Pressure needed for a given density in W3MoO12 (Cm)

Which pressure gives W3MoO12 (Cm) a density of 6.10 g/cm³, within 0.02 g/cm³? Runs with CHGNet 0.3.0 in the chgnet package settle it. The search is limited to 0, 2.5, 5, 7.5 and 10 GPa, as runs at other settings are not possible.

At 0 GPa the result is 6.01 g/cm³. The current value is too low. It is known that pressure raises the density. This points to 2.5 GPa, and the run there gives 6.11 g/cm³. The result lies within the tolerance, so no further run is needed.